**Finding the strain along [001] under uniaxial stress that gives ScAlN2 (Cm) the wanted band gap**

We want to find the strain along [001] under uniaxial stress at which ScAlN2 (Cm) has a band gap of 3.66 eV, within 0.05 eV. The runs are done with LAK in VASP. We did not relax the structures again, since they had already been relaxed with r2SCAN. Keep in mind that calculations are available only at -3, -1.5, 0, +1.5 and +3 %, so the answer has to be one of these settings.

The calculation at 0 % comes out at 3.31 eV. Too low. To learn which direction helps, we make a second run at +3 % and obtain 3.69 eV. That is within the tolerance, which ends the search after two runs. For the record, interpolation between the runs places exactly 3.66 eV near +2.76 %.